Choice of the biaxial strain in the (110) plane for a prescribed Fermi velocity of GePb (zinc blende)

For GePb (zinc blende), the biaxial strain in the (110) plane required for a Fermi velocity of 7.34 ×10⁵ m/s within 0.02 ×10⁵ m/s is located by successive LDA runs in PySCF 2.15.1. All structures had been relaxed with PBE prior to these calculations. Calculations are available only at the following settings: 0, +0.75, +1.5 and +2.25 %.

The first run, at 0 %, gives 7.73 ×10⁵ m/s.

With the first result, obtained at the end of the range, exceeding the target, the remaining candidates all lie on one side. +1.5 % follows and yields 7.48 ×10⁵ m/s.

A linear fit to the two most recent results places the target near +2.34 %. At +2.25 %, the nearest setting available, the result is 7.35 ×10⁵ m/s.

This agrees with the target within the tolerance. The search ends after three runs.